We looked among 9 crystals of space group R3m that contain sulfur for one whose minimum direct gap came to 3.26 eV, within 0.07 eV, calculating one candidate after another with r2SCAN+rVV10 in VASP. The structures used here had first been relaxed with PBEsol.

Each candidate's mean atomic mass was already available and is listed below.

| candidate | mean atomic mass (u) |
|---|---|
| Zn2SeS | 60.4 |
| SnPbTeS | 121.4 |
| CdZnS2 | 60.5 |
| ZnHgSeS | 94.3 |
| ZnHgS2 | 82.5 |
| Cd5Se2S3 | 81.6 |
| Mg5Se2S3 | 37.6 |
| ZnCdSeS | 72.2 |
| GeSnTeS | 87.8 |

The choice of candidates drew on a pattern seen earlier in crystals of space group R3m that contain sulfur: where the mean atomic mass was higher, the minimum direct gap was mostly smaller. The calculation for CdZnS2, the first candidate, gave 1.83 eV. The value was too low, pointing to a lower mean atomic mass. The next candidate, Mg5Se2S3 with 37.6 u, gave 3.27 eV. That was close enough to 3.26 eV, so this crystal was the one the search had been looking for. It took two runs.